Goal: a bulk modulus of 164.8 GPa, within 9.0 GPa, among 11 crystals of space group I4mm. One candidate per run, calculated with PBEsol in the unnamed code. From earlier calculations, the candidates have the following values of mean nearest-neighbour distance:

```
candidate,mean nearest-neighbour distance (Å)
TiWGe,2.7060
HfWSi,2.6874
Ta4CrRu3N4,2.0926
Y4Cu4Se3SO4,2.3097
Ta4Se3SN4,2.3204
SrMg2ZnIn,2.8768
AlCoCu,2.4291
HfTi2C2N,2.1122
ZrTi2N2O,2.1024
Nb2VCN2,2.0925
VSiGe,2.5771
```

In earlier results on crystals of space group I4mm, mean nearest-neighbour distances and bulk moduli mostly move in opposite directions, a larger mean nearest-neighbour distance going with a lower bulk modulus. The search relies on this.

1. The first candidate is Nb2VCN2, with a bulk modulus of 318.3 GPa.
2. Next, with a larger mean nearest-neighbour distance: VSiGe (2.5771 Å), giving 164.3 GPa.

The search stops here, since this crystal matches 164.8 GPa.